# Finding the thickness of a film with (10-10) faces at which MgO (wurtzite) has the desired mean nearest-neighbour distance

Calculations with PBEsol, run in Quantum ESPRESSO, are used to find the thickness of a film with (10-10) faces that gives MgO (wurtzite) a mean nearest-neighbour distance of 1.944 Å within 0.002 Å. The runs are restricted to the settings 5.7, 8.6, 11.4 and 14.3 Å. Intermediate values cannot be computed.

At 11.4 Å, the first calculation yields 1.935 Å. The result falls short of the target. To find which way to go, a further run is made at 8.6 Å, which gives 1.921 Å. The direction was wrong, and so the next run is made at 14.3 Å. It yields 1.943 Å. Since this is within the tolerance, the search is closed, having taken three runs in total.